# Screening crystals that contain tungsten for a wanted value of maximum zone-centre phonon frequency without LO shift

The task is to pick from 11 crystals that contain tungsten one whose maximum zone-centre phonon frequency without LO shift is 336.77 cm⁻¹, to within 20.00 cm⁻¹. I run PBEsol calculations in VASP 6.6.1 for one candidate after another.

The table below shows the mean nearest-neighbour distance for every candidate, taken from earlier calculations.

```
candidate,structure,mean nearest-neighbour distance (Å)
W5Mo3,R32,2.59
Ta2W3C5,P-6m2,2.20
AlW,Cmmm,2.68
W2Mo,Immm,2.64
IrWO5,Amm2,1.89
TaAl4W,P4/mmm,2.70
TaVW2,P4/mmm,2.72
Ti2PtW,P4/mmm,2.70
InWO3,cubic perovskite,2.15
Nb5Co4W,P4/mmm,2.64
TaWCN,R3m,2.14
```

Among crystals that contain tungsten, a larger mean nearest-neighbour distance has mostly gone with a lower maximum zone-centre phonon frequency without LO shift in earlier results, and this guides my choice.

1. I begin with InWO3 and get a maximum zone-centre phonon frequency without LO shift of 501.15 cm⁻¹.
2. Too high. I move to a larger mean nearest-neighbour distance and choose Ta2W3C5 (2.20 Å), which gives 733.20 cm⁻¹.
3. Contrary to the rule of thumb, Ta2W3C5 brings me further from the target. I note that the mean nearest-neighbour distance is not all that counts and carry on. To bring the value down I need a larger mean nearest-neighbour distance, so I calculate AlW (2.68 Å) and find 356.66 cm⁻¹.

That matches the target of 336.77 cm⁻¹ within the tolerance, so I stop here.